At which biaxial strain in the (010) plane would the strain normal to the plane of In4AsN3 (Amm2) come to -1.44 %, within 0.20 %? This was determined by PBE calculations in Quantum ESPRESSO 7.5. Calculations could be carried out only at -2, -1, +1 and +2 %.

The first run, at +1 %, gave -0.80 %. Because a crystal that is stretched in a plane usually gets thinner across it, a result that was too high indicated which side to search next. The workflow ran +2 % and obtained -1.53 %. This was within the tolerance of the target, and the search ended after two runs.